This memo tracks a search: for Al3InO6 (R3), what biaxial strain in the (11-20) plane brings the mean nearest-neighbour distance to 1.8985 Å within 0.0010 Å? Each run uses PBEsol in VASP. We can run the calculations at -1.5, 0, +1.5 and +3 % and at no other settings.

Our first run is at +1.5 %. It comes out at 1.9035 Å. So far the result is too high. We know that stretching a crystal usually moves its atoms apart, so that points to 0 % as the next setting. It gives 1.8985 Å. That is inside the tolerance, so the search stops here after two runs.